Finding the biaxial strain in its plane at which GaInSe2 (single layer) reaches a target film height

I search for the biaxial strain in its plane that brings the film height of GaInSe2 (single layer) to 5.119 Å ± 0.004 Å, calculating with PBE in CP2K 2026.2. The settings I can compute are limited to -0.75, 0, +0.75 and +1.5 %.

At 0 %, the result is 5.151 Å.

Too high so far. I probe +0.75 % to see which way the value moves, and obtain 5.122 Å. With 5.122 Å at +0.75 %, the target of 5.119 Å is met, using two runs in all.